## Selecting one of the crystals of three elements by its band gap

Which of 12 crystals of three elements has a band gap of 3.9 eV, within 0.2 eV? The band gap is calculated for one candidate at a time with revPBE+D3(BJ) in Quantum ESPRESSO. The calculations start from structures that had already been relaxed with PBEsol.

Already available for all candidates is the mean atomic mass, listed here:

| candidate | structure | mean atomic mass (u) |
|---|---|---|
| InAlN2 | Cm | 42.45 |
| GaInSb2 | P3m1 | 107.02 |
| RbSbF6 | R-3 | 40.15 |
| SiGeO4 | P2_1 | 27.45 |
| Ga6AsP5 | P3m1 | 54.01 |
| Li3InO2 | Cmme | 27.94 |
| Hg4Se3S | P-43m | 133.92 |
| MgZnO2 | P-4m2 | 30.42 |
| MgGeN2 | R3m | 31.24 |
| NaHO | Pbcm | 13.33 |
| Zn2SeS | Cm | 60.45 |
| Ca3SbN | Pm-3m | 51.20 |

Earlier results for crystals of three elements show that those with a higher mean atomic mass mostly have a smaller band gap. This guides the choice of the next candidate. The calculation for Li3InO2, the first candidate, gives 0.0 eV. The value falls short of the target. Next is NaHO, which has a lower mean atomic mass (13.33 u), and it gives 3.8 eV. Since the value is within the tolerance, this crystal is the answer, and no further crystals need to be checked.